### Working out the biaxial strain in the (001) plane needed for a given strain normal to the plane in AlGaInP3 (Imm2)

What we set out to find was the biaxial strain in the (001) plane that brought the strain normal to the plane of AlGaInP3 (Imm2) to −2.036 % within 0.200 %, using PBE calculations in Quantum ESPRESSO. Only the settings -2, -1, +1 and +2 % are admissible for the calculations.

Our first try was at +1 %, which came out at −0.969 %.

Since a crystal that is stretched in a plane usually gets thinner across it, and our value was too high, we went to +2 % next. It came out at −1.956 %. That landed within the tolerance, which ended the search.